**A search by band gap among crystals that contain strontium**

Search among 8 crystals that contain strontium for a band gap of 0.824 eV, within 0.200 eV. Each band gap is calculated separately, with PBE in GPAW. Earlier calculations give the formation energy of each candidate:

| candidate | structure | formation energy (eV/atom) |
|---|---|---|
| SrAl2SnO6 | R3 | -2.470 |
| Sr2TlCuO5 | P4/mmm | -1.562 |
| BaSrTiSnO6 | Pmmm | -2.623 |
| Sr2TiSi2O8 | P4bm | -2.943 |
| Sr2TiNbO6 | I4/m | -3.006 |
| RbSrLaMoO6 | F-43m | -2.468 |
| Sr2ZrHfO6 | P4/mbm | -3.308 |
| SrPd2SbAs | I4mm | -0.739 |

In crystals that contain strontium, the band gap is mostly smaller where the formation energy is higher. Earlier results show this, and we use it to choose.

Sr2ZrHfO6 is calculated first. It gives 3.833 eV. The result is above the target. So the next pick is Sr2TlCuO5, with a higher formation energy of -1.562 eV/atom. It gives 0.000 eV. Since the result is too low, the next candidate has a lower formation energy. This is RbSrLaMoO6, with -2.468 eV/atom. Its result: 1.866 eV. Summary of the search. Expected range of the formation energy: -2.468 eV/atom to -1.562 eV/atom. Untried candidates in that range: none. Closest result: Sr2TlCuO5, with 0.000 eV. The search ends without finding the wanted crystal.